r2SCAN calculations in the unnamed code locate the biaxial strain in the (010) plane that gives Sc3AlGaN5 (Imm2) a density of 4.73 g/cm³, within 0.01 g/cm³. The setup permits calculations at 0, +0.75, +1.5 and +2.25 % and at no other settings.

A first calculation at 0 % returns 4.82 g/cm³. The current result is too high, and stretching a crystal usually lowers its density. The search therefore tries +0.75 % next and obtains 4.77 g/cm³. A straight line through the last two runs reaches the target at about +1.35 %. The nearest available setting is +1.5 %, which gives 4.73 g/cm³. This lies within the tolerance around the target of 4.73 g/cm³, so the search stops after three runs.